We ask which of 14 crystals that contain hafnium has a density of states near the Fermi level of 0.65 states/eV per atom, within 0.02 states/eV per atom. We compute the density of states near the Fermi level for one candidate at a time with MS2 in GPAW. Structural relaxation preceded these calculations and used r2SCAN. The following table gives the known mean atomic mass for all candidates.

```
candidate	structure	mean atomic mass (u)
HfIn2CdO6	P-6m2	61.65
HfTiN2	P4/mmm	63.59
HfTaNb2C4	Cmmm	74.16
HfP2	P6/mmm	80.15
HfC2	P6/mmm	67.50
ZrHfC2	R-3m	73.43
HfTaSi	P3_212	129.17
ZrHfN2	P4/mmm	74.43
HfAlC2	R-3m	57.37
Hf2P	P-62m	129.32
Hf3Ge2	P4/mbm	136.15
HfMoN2	P4/mmm	75.61
HfTaC2	P-6m2	95.87
Hf3Nb3C4	P3m1	86.22
```

Previous results on crystals that contain hafnium indicate that the density of states near the Fermi level is mostly higher where the mean atomic mass is higher. The search relies on this trend. We compute HfP2 first and obtain 0.59 states/eV per atom. This falls short of the target. The next candidate has a higher mean atomic mass. We choose Hf3Nb3C4, with 86.22 u, which yields 0.46 states/eV per atom. Against the rule of thumb, Hf3Nb3C4 increases the distance to the target. The mean atomic mass is thus not all that counts. Since the value is below the target, we try HfTaC2, with a higher mean atomic mass of 95.87 u. This gives 0.27 states/eV per atom. HfTaC2 does not follow the trend. Its result moves away from the target, so the mean atomic mass is not the sole guide. The search goes on. Since the value is below the target, we try Hf3Ge2, with a higher mean atomic mass of 136.15 u. This gives 0.69 states/eV per atom. Fitting a straight line to the last two results gives a mean atomic mass of about 132.31 u. Of the candidates left, Hf2P lies closest with 129.32 u. The calculation returns 0.64 states/eV per atom. The target, 0.65 states/eV per atom, is thus met by this crystal. In total the search took five runs.